### Searching among crystals of space group P-4m2 for a chosen shear modulus

Calculations with WC, run in SIESTA, are used here to find which of 12 crystals of space group P-4m2 has a shear modulus of 14.65 GPa, within a tolerance of 1.00 GPa, testing one candidate at a time. The table below gives the volume per atom for each candidate, taken from earlier calculations.

\begin{tabular}{lr}
\hline
candidate & volume per atom (Å³) \\
\hline
CuAgI2 & 29.7 \\
In4Sb3P & 32.5 \\
Ga3CuP2Se2 & 21.3 \\
TlCuTe2 & 31.6 \\
MgCdO2 & 14.1 \\
GaInN2 & 13.6 \\
TlCuS2 & 22.3 \\
MgZnO2 & 12.0 \\
CuInS2 & 21.1 \\
SiGe3 & 22.6 \\
AlInP2 & 23.1 \\
MgHgS2 & 24.4 \\
\hline
\end{tabular}

For crystals of space group P-4m2, earlier results suggest a useful rule: where the volume per atom is larger, the shear modulus is mostly lower. This helps decide which candidate to try.

We start with MgZnO2. Its shear modulus is 36.62 GPa. To bring the value down toward the target, we take CuInS2, with a larger volume per atom of 21.1 Å³. Its result is 25.97 GPa. A linear estimate from the two latest results suggests a volume per atom of roughly 30.8 Å³. Among those not yet tried, TlCuTe2 is nearest, with 31.6 Å³. Its result is 15.24 GPa. The calculation for TlCuTe2 gives 15.24 GPa, close enough to 14.65 GPa, and the search ends after three runs.